### Matching a target effective electron mass among crystals of three elements

Which of 10 crystals of three elements has an effective electron mass of 0.62 mₑ, within 0.02 mₑ? The effective electron mass is calculated for one candidate at a time with rev-vdW-DF2 in VASP 6.6.1.

The candidates and their band gaps from earlier calculations are listed in the table.

```
candidate         band gap (eV)
BaPbO2 (Pmc2_1)            1.62
Pb2OF2 (C2/m)              2.87
W4Se7S (P3m1)              0.81
B2SbN3 (C2/m)              0.65
Hf3Si3N8 (R-3m)            1.38
Sb2TeSe2 (R3m)             0.32
MgSnS2 (P4mm)              0.64
CdPSe3 (R-3)               1.06
Ge3SnCl8 (P-6m2)           1.98
Al2TeSe (P3m1)             0.97
```

Earlier results for crystals of three elements show that a larger band gap mostly goes with a larger effective electron mass. This guides the choice among the candidates. The search starts with Al2TeSe. The result is 0.50 mₑ. This is below the target. A candidate with a larger band gap is needed, and Hf3Si3N8 (1.38 eV) is chosen. It gives 0.50 mₑ. The value is too low. So the next pick is BaPbO2, whose band gap is larger, at 1.62 eV. It gives 0.63 mₑ. This crystal meets the target of 0.62 mₑ. The search stops here.